Our target is a volume per atom of 23.6 Å³ for Si6Ge9Sn (P3m1), with a tolerance of 0.1 Å³. The setting we vary is the biaxial strain in the (0001) plane, and each run uses PBE in GPAW. Only the settings -2.4, -1.2, 0, +1.2 and +2.4 % can be used for runs.

At -1.2 %, the first calculation gives 22.8 Å³. The current value is too low. Since stretching a crystal usually gives it more volume, the next setting has to lie on the side that corrects this, which is +1.2 %. It gives 23.6 Å³. The result is within the tolerance, which ends the search.